### Selection of a crystal by transverse speed of sound from crystals that contain lutetium

Which of 14 crystals that contain lutetium has a transverse speed of sound of 2.03 km/s within 0.08 km/s is determined by PET-OMAD-S calculations in UPET 0.3.1, one candidate at a time.

The table lists the mean nearest-neighbour distance of the candidates, taken from earlier calculations.

| candidate | structure | mean nearest-neighbour distance (Å) |
|---|---|---|
| Lu3YNi4Sb4 | P-43m | 2.69 |
| LuRh3B | Pm-3m | 2.23 |
| CsLuS2 | R-3m | 2.88 |
| LuTiRu2 | Heusler | 2.74 |
| LuYAl6 | P4/mmm | 2.96 |
| LuRu | CsCl type | 2.85 |
| Lu3ZrP4 | Pm-3m | 2.69 |
| LuCo3B2 | P6/mmm | 2.18 |
| LuZr2B6 | R-3m | 2.06 |
| LuTiH4 | P4/mmm | 1.96 |
| LuTaO4 | C2/c | 1.96 |
| Lu3TlC | Pm-3m | 2.56 |
| LuTlTe2 | R-3m | 3.11 |
| LuScP2O8 | I-4m2 | 1.66 |

For crystals that contain lutetium, earlier results show that a larger mean nearest-neighbour distance mostly goes with a lower transverse speed of sound, and the choice of candidates follows this.

1. First, LuTlTe2 is calculated: 1.43 km/s.
2. To raise the result, LuRu is chosen for its smaller mean nearest-neighbour distance of 2.85 Å. It gives 2.02 km/s.

The result is within tolerance, and the search ends with this crystal after two runs.